For NaMgP (P6_3mc), the share of P replaced by Sb is sought at which a lattice parameter c of 9.886 Å is obtained, with a tolerance of 0.030 Å. All runs were carried out with r2SCAN in GPAW. Runs are possible at 0, 25, 50, 75 and 100 % only, and no other settings were considered.

A first run at 0 % gives 9.350 Å.
Since the value at the extreme setting used first was too low, the search was continued on the only remaining side, with 50 %. A value of 9.639 Å was obtained.
A linear estimate from the last two runs places the target at about 93 %. The calculation is therefore performed at 100 %, the closest available setting, and yields 9.892 Å.
This is within the tolerance of the target, 9.886 Å, and the search was ended after three runs.